Finding the right biaxial strain in the (100) plane for a chosen mean nearest-neighbour distance in CoNi2S4 (spinel)

Calculations with PET-MAD-S 1.6, run in UPET, are used here to find the biaxial strain in the (100) plane that brings the mean nearest-neighbour distance of CoNi2S4 (spinel) to 2.1732 Å within 0.0020 Å. The calculations can only be run at a fixed set of settings: -2, -1, 0, +1 and +2 %.

At 0 %, the starting point, the result is 2.1587 Å.

The result so far is too low, and physics points the way: stretching a crystal usually moves its atoms apart. Moving accordingly to +2 % gives 2.1731 Å. This lands close enough to the target of 2.1732 Å, and the search stops there.